The pressure giving a density of 3.23 g/cm³ ± 0.03 g/cm³ for RbLiMgF4 (P4/mmm) is sought. Runs are made with PBEsol in VASP. No settings other than 0, 2, 4 and 8 GPa can be run.

Run 1, at 0 GPa: 3.07 g/cm³. Because pressure raises the density, and the value obtained so far is too low, the search was moved to 2 GPa. This run gave 3.23 g/cm³. This is within the tolerance, and the search ends.